Finding a crystal with a target transverse speed of sound among crystals of four elements

The question is which of 11 crystals of four elements has a transverse speed of sound of 4.2 km/s, within 0.1 km/s. The transverse speed of sound was calculated for one candidate at a time, with SevenNet-0 in SevenNet.

From earlier calculations, the mean nearest-neighbour distance is already available for all candidates:

| candidate | mean nearest-neighbour distance (Å) |
|---|---|
| Mg2TiGeO6 (R3) | 1.95 |
| TiTaCo9Mo (P4mm) | 2.53 |
| CdCoSn2O6 (R3) | 2.09 |
| ZnInNiSn (P3m1) | 2.59 |
| Ni3PtSi2Ge2 (Pm) | 2.36 |
| CsRbSb2O6 (Fm-3m) | 2.24 |
| Al3GaIn6P10 (C2) | 2.48 |
| YAl2InN4 (C2/m) | 2.13 |
| Y4BrCl3O4 (I4mm) | 2.53 |
| Zn3CdHgS5 (R3m) | 2.41 |
| YSc2InO6 (Cm) | 2.09 |

Earlier results for crystals of four elements show that those with a larger mean nearest-neighbour distance mostly have a lower transverse speed of sound, and this is used to guide the choice of candidates. The first candidate is YAl2InN4, with a calculated transverse speed of sound of 3.7 km/s. The value is too low. Moving to a smaller mean nearest-neighbour distance, the next candidate was Mg2TiGeO6, with 1.95 Å, and it gave 4.2 km/s. With this result, the crystal sought has been found, after two runs.